Which share of Ba replaced by Sr yields a formation energy of −0.7331 eV/atom (within 0.0030 eV/atom) for Ba2HgBi2 (Ibam)? We answer with PBE+D3 calculations in CP2K 2026.2. The set of possible settings consists of 0, 25, 50, 75 and 100 % and nothing in between.

A first run at 50 % returns −0.6890 eV/atom. This exceeds the target, and one point cannot tell the direction. A second run at 100 % gives −0.6654 eV/atom. Since the step went the wrong way, we go to 25 % on the other side and get −0.7087 eV/atom. The value approaches the target without reaching it, so we run at 0 %. The result is −0.7327 eV/atom. We accept this result, since it falls within the tolerance around the target −0.7331 eV/atom. The search ends after four runs.